Which of these 10 crystals of space group P2_1/c has a density of 3.95 g/cm³, within 0.30 g/cm³? We calculate the density one candidate at a time, using r2SCAN in VASP.

The table lists the known mean atomic mass of each candidate.

```
candidate,mean atomic mass (u)
TaPO,76
Na3ScF6,23
TiSe2,69
LaLuAl2O6,46
Sn2O3,57
MnSe2O6,34
TaNO,70
TaAsO,91
LuScAl2Se6,75
RbBS3,38
```

Guide for the choice: among crystals of space group P2_1/c, a higher mean atomic mass has mostly come with a higher density in earlier results.

First candidate: LuScAl2Se6. Its density is 5.32 g/cm³. Too high. Next is a crystal with a lower mean atomic mass: TiSe2, at 69 u. It gives 5.42 g/cm³. The run on TiSe2 did not follow the mean atomic mass trend. The result moved away from the target. The search goes on. Since the result is too high, Sn2O3 is chosen next for its lower mean atomic mass of 57 u. Its calculated value is 6.74 g/cm³. For Sn2O3 the result moved away from the target. The mean atomic mass is a rough guide only. We continue. Being too high, the result led to the choice of MnSe2O6, a crystal with a lower mean atomic mass of 34 u, which yielded 4.10 g/cm³. This is the crystal in question, and the search is done.